## Finding the share of As replaced by P at which Al5GaAs6 (Pmm2) reaches a target maximum zone-centre vibration frequency

In this exercise, we look for the share of As replaced by P at which Al5GaAs6 (Pmm2) has a maximum zone-centre vibration frequency of 408 cm⁻¹, to within 3 cm⁻¹. The calculations use PBE in VASP. You can only run the calculation at the following settings: 0, 16.7, 50, 83.3 and 100 %.

The calculation at 83.3 % comes out at 443 cm⁻¹. We are above the target. To find out which direction helps, we run at 100 % as well, which gives 447 cm⁻¹.

The last step went the wrong way, so the next run is on the other side, at 16.7 %. It gives 409 cm⁻¹. That is close enough: 16.7 % gives 409 cm⁻¹, within the tolerance. The search is finished after three runs.